This section records a search among 12 crystals that contain gallium for one with a minimum direct gap of 1.784 eV, with a tolerance of 0.050 eV. Candidates are calculated one after another with PBE+D3 using CP2K. The table below gives the volume per atom of each candidate, taken from earlier calculations.

| candidate | volume per atom (Å³) |
|---|---|
| AlGa3AsP3 (Cm) | 21.3 |
| Al2GaAs3 (P3m1) | 23.3 |
| Al3GaSb4 (I-42m) | 29.9 |
| Ga4InP5 (I-4m2) | 21.7 |
| GaN (zinc blende) | 11.7 |
| Al2GaN3 (P3m1) | 10.8 |
| GaBPN (P3m1) | 11.9 |
| Ga2TeSe (P3m1) | 28.3 |
| AlGa2InO6 (Cm) | 11.4 |
| Al2GaAs2P (I-4m2) | 22.4 |
| GaIn2P3 (P3m1) | 24.3 |
| GaBPN (P-6m2) | 15.6 |

Among crystals that contain gallium, a larger volume per atom has mostly gone with a smaller minimum direct gap in earlier results, and the choice of candidates is guided by this. The first candidate is GaIn2P3, with a minimum direct gap of 0.442 eV. The result is below the target, which points to a crystal with a smaller volume per atom. AlGa2InO6, whose volume per atom is 11.4 Å³, gives 1.791 eV. This crystal matches the target within the tolerance and is the one sought.